At what share of N replaced by P does the lattice parameter c of HfTiN2 (P4/mmm) come to 4.44 Å? A result within 0.01 Å is accepted, and each run is made with PBEsol in VASP 6.6.1. It is assumed that runs are possible at 0, 6.25, 12.5 and 25 % and at no other settings.

A first run is made at 25 %, and a value of 4.61 Å is obtained. At the first setting, which lies at one end of those available, the value is too high. It follows that the next candidate is 12.5 %. This run gives 4.53 Å.

As the previous step was correct in direction but short of the target, the next run is made at 0 %, giving 4.36 Å. A straight-line estimate from the last two runs gives approximately 5.9 %. The nearest possible setting, 6.25 %, is taken, and a value of 4.44 Å results. The target of 4.44 Å is thus met within the tolerance, and the search is complete after four runs.